The aim was a minimum direct gap of 2.165 eV for Zr2Pb4Sb2O13 (Imm2), within 0.008 eV, by adjusting the pressure. All runs were PBEsol calculations in VASP. Bear in mind that the only settings available for runs are 0, 3, 6 and 9 GPa.

At 0 GPa, the starting point, the result was 2.066 eV. The first run used a setting at one end of the range, and its result was too low. That leaves only the settings on one side, so I tried 6 GPa next, which gave 2.170 eV. That falls within the tolerance, so no further runs were needed.